Which strain along [0001] under uniaxial stress gives CuAuSn2 (P-3m1) a volume per atom of 20.08 Å³, within 0.02 Å³? Runs with PBEsol in the unnamed code are used to find it. Runs are available only at -3.6, -2.4, -1.2 and 0 %.

The first run, at 0 %, gives 20.29 Å³. The last result was too high. The next setting was chosen on the side indicated by a known effect. That effect is that stretching a crystal usually gives it more volume. With −2.4 %, the value is 20.07 Å³. This value lies close enough to the target of 20.08 Å³. The search is complete. An exact value of 20.08 Å³ would lie at about −2.29 %, by interpolation between the runs.